### Tuning the biaxial strain in its plane to reach a chosen film height in CrNiS2Br2 (single layer)

Here is the question. At which biaxial strain in its plane does the film height of CrNiS2Br2 (single layer) reach 5.50 Å, within 0.01 Å? We answer it with PET-OMat-S calculations in UPET 0.3.1. The catch is that runs exist for -1, -0.5, 0, +0.5 and +1 % and for nothing in between.

The search begins at +0.5 %, which gives 5.44 Å. We are below the target. To learn which way to move, we run at -0.5 %. The result is 5.50 Å. This meets the target 5.50 Å within the tolerance. No more runs are needed.